This search looks for the biaxial strain in the (010) plane that brings the volume per atom of ScAlN2 (Cm) to 12.18 Å³, with a tolerance of 0.01 Å³, using r2SCAN calculations run in VASP. We were able to run the calculations at -1.5, -1, -0.5 and 0 %, and at no other settings.

Starting at 0 %, we obtain 12.25 Å³. With the value too high, the choice of the next setting follows from the fact that stretching a crystal usually gives it more volume. Accordingly, -1 % is tried next, and it yields 12.12 Å³. A straight line through the last two runs reaches the target at about -0.54 %. The nearest available setting is -0.5 %, which gives 12.18 Å³. The search is therefore complete after three runs.